Here we search for the share of Si replaced by Sn that gives Si2GeN4 (P2_1/m) a band gap of 1.658 eV, within 0.200 eV, using PBEsol in GPAW 26.7.0. The choice is limited to 0, 25, 50, 75 and 100 %, the only settings at which runs can be made.

We start at 0 % and get 3.679 eV. The first result, taken at an end of the range, was too high. That leaves settings on one side only, so we go on with 25 %, which yields 2.544 eV. A straight line through the last two runs reaches the target at about 45 %. The nearest available setting is 50 %, which gives 1.774 eV. This meets the target within the tolerance, and the search ends.